Using PBEsol in the unnamed plane-wave code, we determine the biaxial strain in the (100) plane at which Zn2TeSe (P2) attains a density of 6.05 g/cm³, to within 0.01 g/cm³. We compute this quantity only at -1.2, 0, +1.2 and +2.4 %.

We start at +1.2 % and obtain 6.12 g/cm³. The value so far is too high. Since stretching a crystal usually lowers its density, the next run uses +2.4 %, which gives 6.04 g/cm³. This result lies within the tolerance, and the search ends. Interpolating between the runs places a value of exactly 6.05 g/cm³ at about +2.25 %.